Tuning the change in volume per atom of RbMnCuN2 (P-4m2) by pressure

Calculations with PBE, run in Quantum ESPRESSO 7.5, were set up to find the pressure at which the change in volume per atom of RbMnCuN2 (P-4m2) reached -7.650 %, give or take 0.300 %. Only a fixed set of settings was available for the simulations: 1.5, 3, 4.5 and 6 GPa.

A first calculation at 1.5 GPa yielded -2.257 %. An extreme setting opened the search and produced a value above the target. The next step therefore went the only way left, to 4.5 GPa, where the result was -6.037 %. Fitting a straight line to the last two runs gave an estimate of about 5.8 GPa. The closest available setting was 6 GPa, and it yielded -7.608 %. This result fell within the tolerance, so no further runs were needed. In all, the search took three runs.